We searched for the biaxial strain in the (10-10) plane at which the density of Ta2NbN3 (R32) equals 13.45 g/cm³ to within 0.03 g/cm³. All runs used LDA as implemented in the unnamed code. Only the settings -1.6, -0.8, 0, +0.8 and +1.6 % can be computed.

The starting point was 0 %, which gave 13.16 g/cm³.

So far the result is too low. It is known that stretching a crystal usually lowers its density. The search therefore moves to -1.6 %. There the value is 13.45 g/cm³. This meets the tolerance. In total, the search required two runs.